Biaxial strain in the (001) plane required for a target maximum atomic spin moment of Ta2Co11NiMo2 (Amm2)

At which biaxial strain in the (001) plane does the maximum atomic spin moment of Ta2Co11NiMo2 (Amm2) reach 0.211 μB, within 0.006 μB? Calculations with PBEsol in GPAW answer this. Settings other than -2.25, -1.5, -0.75 and 0 % are not available.

A first run at 0 % yields 0.323 μB. Since the first run, at an extreme setting, came out too high, only the settings on one side remain. Setting -0.75 % follows and gives 0.288 μB. The last two runs, joined by a straight line, reach the target at about -2.40 %. The run at -2.25 %, the nearest setting, yields 0.207 μB. The result is within the tolerance, so the search stops here, after three runs.